Target: band gap of 4.43 eV, within 0.20 eV, among 10 crystals of space group I-42m. Method r2SCAN, program unnamed, one candidate per run. The table below lists the mean nearest-neighbour distance for each candidate, as obtained in earlier calculations.

\begin{tabular}{lr}
\hline
candidate & mean nearest-neighbour distance (Å) \\
\hline
Cu3SbS4 & 2.3071 \\
YTiAl2O6 & 1.9336 \\
SrLaZr2O6 & 2.2018 \\
SrCaTi2O6 & 2.0655 \\
SrLaTi2O6 & 2.0950 \\
CdCu2GeSe4 & 2.4396 \\
LuYAl2O6 & 1.9553 \\
Na3PO4 & 1.8272 \\
Ga4GeSb2Se & 2.5173 \\
ScAl2BiO6 & 1.9650 \\
\hline
\end{tabular}

Previous results show that, for crystals of space group I-42m, the mean nearest-neighbour distances and band gaps mostly move in opposite directions: a larger mean nearest-neighbour distance goes with a smaller band gap. The choice was made accordingly. The first candidate is CdCu2GeSe4. Its band gap comes out as 0.16 eV. The value falls short of the target. A smaller mean nearest-neighbour distance is chosen, that of YTiAl2O6 (1.9336 Å), giving 0.56 eV. Below target, hence a candidate with a smaller mean nearest-neighbour distance: Na3PO4 (mean nearest-neighbour distance 1.8272 Å) gives 4.54 eV. The crystal sought is therefore this one. No further candidates were examined.